## The band gap of Al4GaP5 (I-4) as a function of thickness of a film with (100) faces

We searched for the thickness of a film with (100) faces that brought the band gap of Al4GaP5 (I-4) to 1.29 eV, to within 0.01 eV, using HSE06@PBE calculations in GPAW. The atomic positions and cells came from an earlier relaxation with PBEsol. Only a fixed set of settings was available for the simulations: 4.3, 8.6, 13 and 17.3 Å.

The search began at 13 Å, which gave 1.45 eV. The first value was too high. Without knowing which way to move, we ran a second calculation at 17.3 Å, which gave 1.53 eV. Since the last step had gone the wrong way, a run at 8.6 Å, on the opposite side, followed. It gave 1.29 eV. With that, the target of 1.29 eV was met, and the search stopped.

Each run mentioned above is listed here in the order in which it was done.

```
thickness (Å)  band gap (eV)
13                      1.45
17.3                    1.53
8.6                     1.29
```